Looking through crystals of space group Cmmm for a target density

I looked for a crystal with a density of 14.4 g/cm³, within 0.3 g/cm³, among 11 crystals of space group Cmmm, working through them one at a time with LDA in ABINIT 10.8.3.

The table below lists the mean atomic mass of each candidate, which was already known.

```
candidate	mean atomic mass (u)
TiMo	72
TiNb	70
TiTa	114
WMo	140
TaW	182
NbW	138
TiW	116
CuPd	85
Ge	73
TiSi	38
NbRu	97
```

For crystals of space group Cmmm, earlier results show the mean atomic mass and density mostly rise together: where the mean atomic mass is higher, the density is mostly higher as well. That guided the choice.

1. I started with TiNb, whose density came out at 7.1 g/cm³.
2. This was too low, which called for a higher mean atomic mass. I chose WMo at 140 u, and the result was 15.2 g/cm³.
3. The last two results, joined by a straight line, point to a mean atomic mass of about 133 u. Among the remaining crystals NbW is closest, with 138 u, and it gave 14.3 g/cm³.

That makes this crystal the one being looked for, and the search stops here.